Calculations with PBE in the unnamed code are used to find the biaxial strain in the (001) plane at which the volume per atom of ZrTiO4 (Pmma) comes to 12.86 Å³, to within 0.02 Å³. Calculations are available only at -4.5, -3, -1.5 and 0 %.

The first run, at 0 %, gives 13.11 Å³.

Stretching a crystal usually gives it more volume, as is known. As the value so far is too high, the search continues with -1.5 %, which produces 12.98 Å³.

A straight line through the last two runs reaches the target at about -2.9 %. The nearest available setting lies at -3 %, where the result is 12.86 Å³.

The result meets the target of 12.86 Å³ within the tolerance, so the search stops after three runs.